## Identifying a crystal with a specified formation energy among crystals that contain silicon

The aim was to find which of 11 crystals that contain silicon has a formation energy of -2.700 eV/atom, within 0.100 eV/atom. Candidates were calculated one after another using PBEsol in GPAW. The following table reports, for each candidate, the mean nearest-neighbour distance obtained in earlier calculations.

| candidate | structure | mean nearest-neighbour distance (Å) |
|---|---|---|
| NbSi | Cmmm | 2.58 |
| InAgSi | I4mm | 2.84 |
| SiO2 | C2/m | 1.78 |
| HfPd2Si2 | I4/mmm | 2.46 |
| Co2WSiO7 | Cm | 1.76 |
| Si3SnC4 | P-43m | 1.94 |
| TiTaSi | half-Heusler | 2.64 |
| SiO2 | Cc | 1.63 |
| Nb4Al6Ag3Si3 | Pmm2 | 2.63 |
| Zr2HfTiSi8 | Amm2 | 2.54 |
| Ti2CoNiPd2Si2 | Pm | 2.43 |

The search is guided by a trend seen in earlier results for crystals that contain silicon. In these, a larger mean nearest-neighbour distance is mostly accompanied by a higher formation energy.

We started with Co2WSiO7, which gave -1.688 eV/atom. Since the value was above the target, we chose a crystal with a smaller mean nearest-neighbour distance. The choice was SiO2 (Cc), at 1.63 Å, which gave -2.768 eV/atom. It is therefore the crystal that was looked for. The search required two runs.